For TeSe5 (P1), the aim was to find the strain along [001] under uniaxial stress at which the band gap came to 0.705 eV, to within 0.010 eV. This was done by calculations with GLLB-SC, using GPAW. The atomic positions and cells had been relaxed with PBEsol before the present calculations were made. Calculations could be performed at -3, -2, -1 and 0 %, and at these settings alone.

The value obtained in the first run, at 0 %, was 0.605 eV. The opening run sat at the limit of the available settings and fell short of the target. With every remaining setting lying on one side, -1 % followed and gave 0.678 eV.

The previous step had fallen short of the target while going in the right direction, so -2 % was taken next. It gave 0.735 eV. -2 % and -1 % were neighbouring settings, and the target of 0.705 eV lay between their results, yet neither came within the tolerance. The closer was -1 %, with 0.678 eV. A straight line between the two results reached the target at about -1.5 %.